**Screening crystals that contain scandium for a chosen formation energy**

Which of these 13 crystals that contain scandium has a formation energy of −1.7719 eV/atom, within 0.1000 eV/atom? We calculate the formation energy one candidate at a time with SevenNet-l3i5 in SevenNet.

We already have the mean nearest-neighbour distance for all candidates from earlier calculations. Here they are.

\begin{tabular}{lrr}
\hline
candidate & structure & mean nearest-neighbour distance (Å) \\
\hline
Ca2Sc2As2C & P-6m2 & 2.606 \\
Sc2AlBN4 & Pm & 1.799 \\
Y2Sc3N5 & R-3m & 2.323 \\
Y5ScTa2O14 & C2/m & 2.100 \\
Sc2TaNbFe2Ru2 & Pma2 & 2.659 \\
Sc2GaAs2P & P-6m2 & 2.496 \\
Ho3ScN4 & Pm-3m & 2.402 \\
ScBiO3 & P3m1 & 2.232 \\
Sc3Tl & Cu3Au type & 3.200 \\
Sc2TaNbO8 & P2 & 1.969 \\
ScInCdO4 & R3m & 2.138 \\
Ba2ScNbO6 & Fm-3m & 2.225 \\
BaSc4Si3 & P4/mmm & 2.873 \\
\hline
\end{tabular}

We can use what is known for crystals that contain scandium. In earlier results, those with a larger mean nearest-neighbour distance mostly had a higher formation energy, so that is how we pick.

For Sc3Tl, the first candidate, the formation energy is −0.2203 eV/atom. That is too high, so the next pick has a smaller mean nearest-neighbour distance: Sc2TaNbFe2Ru2, at 2.659 Å. It gives −0.3559 eV/atom. Since that is too high, we choose ScInCdO4, with a smaller mean nearest-neighbour distance of 2.138 Å, and obtain −2.0587 eV/atom. From the last two results, a straight line gives a mean nearest-neighbour distance of about 2.226 Å. Closest among the rest is Ba2ScNbO6 at 2.225 Å, which gives −3.0714 eV/atom. Ba2ScNbO6 went the wrong way despite its mean nearest-neighbour distance. So mean nearest-neighbour distance alone does not decide it, and the search goes on. Since that is too low, we choose Sc2GaAs2P, with a larger mean nearest-neighbour distance of 2.496 Å, and obtain −0.5940 eV/atom. Fit a straight line to the last two results and the target falls at a mean nearest-neighbour distance of roughly 2.367 Å. We take Ho3ScN4, with 2.402 Å, and get −1.7744 eV/atom. That matches the target −1.7719 eV/atom within the tolerance, so this is the crystal we wanted.